## Locating the biaxial strain in the (001) plane at which ZnCdCu4Sn2S8 (C2) reaches the wanted band gap

This search fixes the biaxial strain in the (001) plane for which ZnCdCu4Sn2S8 (C2) reaches a band gap of 1.241 eV, give or take 0.006 eV. Calculations: HSEsol, VASP. We take structures that were relaxed beforehand with HSE06, not with the method of these calculations. We can run the calculations only at -2, -1, 0, +1 and +2 %.

At 0 % the calculation returns 1.282 eV.

Above target, direction unknown. Second run at +1 %: 1.243 eV. This is within the tolerance, so the search stops here.